# Finding a prescribed band gap within crystals of space group Pm

Among 12 crystals of space group Pm, we seek one with a band gap of 0.829 eV (within 0.100 eV). Candidates are calculated singly, with HSE06 in VASP, until one meets this. All structures had first been relaxed with PBEsol, and the calculations were then done on them. For each candidate we already know the mean atomic mass, as listed below.

| candidate | mean atomic mass (u) |
|---|---|
| YSc4Al2InN8 | 34.35 |
| Al2GaInS6 | 43.09 |
| AlSb3As3P | 81.00 |
| Al3InSb2As2 | 73.64 |
| Al3GaInB3N8 | 25.62 |
| AlGaO3 | 28.94 |
| ScAlIn2N4 | 44.70 |
| PtSn3Te2Se3S3 | 94.96 |
| AlGaIn2Sb4 | 101.67 |
| Ga4Tl4TeSe2S5 | 96.39 |
| Zn2Cd2TeS3 | 72.42 |
| Ga5Sb2AsP2 | 72.90 |

Within crystals of space group Pm, earlier calculations suggest that a higher mean atomic mass usually comes with a smaller band gap. That tendency guides which candidate is tried next.

1. For the first candidate, AlGaO3, the band gap comes out at 4.651 eV.
2. As the result lies above the target, the next choice is AlGaIn2Sb4, with a higher mean atomic mass of 101.67 u. It gives 0.840 eV.

Since this agrees with 0.829 eV, the crystal sought has been found, after two runs.